The question is which of 11 crystals of three elements has a minimum direct gap of 2.9 eV, to within 0.1 eV. We answer it with PBEsol calculations in VASP, one candidate at a time.

We collect the formation energy of the candidates, taken from earlier calculations, in the following table.

```
candidate     structure  formation energy (eV/atom)
ZrGe3O8              Cm                     -2.1066
Ga2PN            Pmc2_1                     -0.3475
CuPN2             I-42d                     -0.3152
TlPbI3             Cmcm                     -0.7920
MgSc2O4             R3m                     -3.2999
Zn2PI               R3m                     -0.3298
LiCuS      half-Heusler                     -0.7573
Cd5HgTe6           P3m1                     -0.3322
CaGeO3              R-3                     -2.3823
Al5GaAs6             Pm                     -0.4125
MgZnTe2          P6_3mc                     -0.5862
```

We rely on earlier results for crystals of three elements, in which a higher formation energy mostly accompanies a smaller minimum direct gap, to select among the candidates.

A first calculation for Al5GaAs6 gives 1.3 eV. To bring the value up, we select ZrGe3O8, whose formation energy of -2.1066 eV/atom is lower, and obtain 2.9 eV. This crystal therefore matches the target of 2.9 eV, and the search stops after two runs.